For TaV2 (cubic Laves), we want to find the biaxial strain in the (001) plane at which the mean nearest-neighbour distance comes to 2.607 Å, within 0.001 Å. We answer this with calculations using PET-OMAD-S in UPET. We cannot choose any setting we like here. The only ones we can run are 0, +1.2, +2.4 and +3.6 %.

The search starts at +2.4 %, where the result is 2.617 Å. We are too high so far. A single run does not show which way to go, so a second run at +1.2 % is needed. It gives 2.626 Å. The last two runs define a straight line, and that line reaches the target near +3.7 %. The closest setting on offer is +3.6 %. It gives 2.608 Å. Because this is within the tolerance, the search is finished after three runs.